I looked for the strain along [0001] under uniaxial stress at which the volume per atom of AlAg (R-3m) hits 16.97 Å³ (tolerance 0.01 Å³), using PBE in VASP. Runs are only available at 0, +0.8, +1.6 and +2.4 %.

Starting at +2.4 %: 17.13 Å³. So far the result is too high. Because stretching a crystal usually gives it more volume, the setting moves to +1.6 %, which gives 17.08 Å³. The last two runs, joined by a straight line, put the target near −0.16 %. The closest available, 0 %, gives 16.97 Å³. This is within the tolerance, and the search is done.